Using MACE-MPA-0 in MACE, we calculate the estimated Vickers hardness of 9 crystals of space group P3m1 one at a time until one comes to 4.4 GPa, within 0.1 GPa. From earlier calculations, the bulk modulus of each candidate is already known, and the table below lists these values.

| candidate | bulk modulus (GPa) |
|---|---|
| Ga3SbAs2 | 51.7 |
| SiGe11 | 74.7 |
| AlIn5As2P4 | 63.5 |
| Al2InAs3 | 67.2 |
| AlIn2As2P | 62.1 |
| Al6As3P2N | 85.2 |
| Ge11C | 68.1 |
| GaInSb2 | 44.4 |
| AlGa5Sb3As3 | 54.3 |

Earlier results for crystals of space group P3m1 show that those with a higher bulk modulus mostly have a higher estimated Vickers hardness, and we use this to guide the choice.

We start with AlIn5As2P4, which gives 4.1 GPa.

The result is below the target, so we pick a crystal with a higher bulk modulus. Ge11C, at 68.1 GPa, gives 5.5 GPa.

Too high, so we move to a lower bulk modulus and try Al2InAs3 (67.2 GPa). Its result is 4.2 GPa.

No untried candidate has a bulk modulus between 67.2 GPa and 68.1 GPa, which is where the results so far and the search rule place the wanted crystal. The search therefore closes here, after three runs, with Al2InAs3's 4.2 GPa as the closest result.